An effective electron mass of 0.20 mₑ, within 0.02 mₑ, was sought among 10 crystals of four elements by calculating one candidate at a time with PBE in VASP 6.6.1. For each candidate, the band gap is known from previous calculations and is shown in the table below.

```
candidate          band gap (eV)
HfTiSn2O6 (Fm-3m)          1.821
Sc2Ga3InN6 (P3m1)          0.659
Rb2CdSe2O6 (R-3m)          3.500
Lu4PClO4 (C2/m)            0.587
YScSi2O7 (C2/m)            4.517
Li3Ni2SbO6 (C2/c)          0.521
Zn5Cd5Se8S2 (Cm)           0.641
Zn6CdHgSe8 (Cm)            0.416
SrNbAsO6 (P312)            2.270
Y6ScInN8 (R-3m)            0.437
```

In the search, use was made of the tendency, seen in earlier results for crystals of four elements, of a larger band gap to go mostly with a larger effective electron mass.

For Li3Ni2SbO6, the first candidate, the calculation gave 0.60 mₑ. Too high a result led to the choice of a crystal with a smaller band gap, namely Zn6CdHgSe8 (0.416 eV), which yielded 0.06 mₑ. Too low a result led to the choice of a crystal with a larger band gap, namely Y6ScInN8 (0.437 eV), which yielded 0.29 mₑ. The search for a crystal with a target of 0.20 mₑ ended without success. It was inferred from the results and from the guiding rule that the band gap of such a crystal should lie between 0.416 eV and 0.437 eV. No untried candidate was available in this range, and the closest result recorded was Y6ScInN8's, at 0.29 mₑ.